At which shear strain between [010] and [001] does AlGa5As4P2 (Pmm2) have a mean nearest-neighbour distance of 2.400 Å, within 0.001 Å? We answer this question with PET-MAD-S 1.6 calculations in UPET 0.3.1. Only the settings 0, +1.8, +3.6 and +5.4 % are open to us for calculations.

At +5.4 %, our first run yields 2.392 Å. I start at one end of the range, and the result falls short. This leaves settings on one side only. With +1.8 %, the value becomes 2.408 Å. Drawing a straight line through the last two results, we place the target at about +3.6 %. At +3.6 %, the nearest setting we can use, the result is 2.400 Å. This lies within the tolerance of the target, so the search ends after three runs.